## Search over strain along [0001] under uniaxial stress for a prescribed density of Co2Pd (CdI2 type)

The aim is to find the strain along [0001] under uniaxial stress at which the density of Co2Pd (CdI2 type) reaches 9.943 g/cm³, within 0.004 g/cm³. This is determined by calculations with MEAM in LAMMPS. Calculations are available only at the following settings: -1.5, -0.75, 0, +0.75 and +1.5 %.

Starting at 0 %, the value obtained is 9.967 g/cm³. At this stage the result is too high. It is known that stretching a crystal usually lowers its density. The search therefore moves to +1.5 %, where the calculated value is 9.921 g/cm³. Fitting a straight line to the two most recent runs gives an estimate of about +0.78 %. The nearest setting that can be used is +0.75 %, where the result is 9.945 g/cm³. This is sufficiently close to 9.943 g/cm³, and the search concludes at this point.

The table below lists each of the runs described above in the sequence in which they were carried out.

```
strain (%),density (g/cm³)
0,9.967
1.5,9.921
0.75,9.945
```